A screen of crystals of space group P-3m1 for a chosen effective hole mass

The task is to find, among 15 crystals of space group P-3m1, a crystal with an effective hole mass of 0.597 mₑ, within 0.080 mₑ. Each candidate is calculated in turn with PBE in CP2K. All calculations start from structures relaxed earlier with PBEsol.

Here is the minimum direct gap of each candidate, as found in earlier calculations.

| candidate | minimum direct gap (eV) |
|---|---|
| CaZn2As2 | 0.5 |
| SnSiO4 | 1.6 |
| YGaN2 | 0.6 |
| ScIn2N3 | 1.2 |
| AlGa2InO6 | 2.3 |
| In2AuCl3 | 1.3 |
| ScGa2InO6 | 2.3 |
| Sc2O3 | 3.9 |
| Hf2SnO6 | 3.2 |
| Ce2ZrO6 | 2.0 |
| KLiNb2Se4 | 1.3 |
| Sc5InN6 | 1.3 |
| YGa2InO6 | 2.2 |
| LuGa2InO6 | 1.8 |
| Ce2HfO6 | 1.9 |

Among crystals of space group P-3m1, a larger minimum direct gap has mostly gone with a larger effective hole mass in earlier results, which helps us decide what to try.

The search begins with Ce2HfO6, which gives 1.769 mₑ.

Too high. We move to YGaN2, whose minimum direct gap is smaller at 0.6 eV, and get 0.442 mₑ.

The value falls short, so we look for a larger minimum direct gap. ScIn2N3 has 1.2 eV and gives 0.411 mₑ.

This time the rule of thumb fails: ScIn2N3 takes us further from the target, which shows that the minimum direct gap alone does not decide the outcome. We continue. We need to go up, so we try a larger minimum direct gap: KLiNb2Se4 at 1.3 eV, which gives 0.599 mₑ.

This is close enough, so the search ends with this crystal after four runs.